AlH3O3 (P2_1/c): setting the minimum direct gap by biaxial strain in the (100) plane

Goal: find the biaxial strain in the (100) plane at which AlH3O3 (P2_1/c) has a minimum direct gap of 9.58 eV within 0.01 eV, using GLLB-SC calculations in GPAW. Geometries come from an earlier relaxation with PBE+D3(BJ). Runs are possible only at -3, -2, -1 and 0 %.

First run: 0 %, giving 9.44 eV. Too low: that was the outcome of the first run, made at the end of the available range. With the search now confined to one side, −1 % is tried next and gives 9.51 eV. A straight line through the last two runs reaches the target at about −2.0 %. The nearest available setting, −2 %, gives 9.58 eV. The target of 9.58 eV is met within the tolerance, and the search is complete after three runs.

The table gives every run in order of execution.

```
strain (%),minimum direct gap (eV)
0,9.44
-1,9.51
-2,9.58
```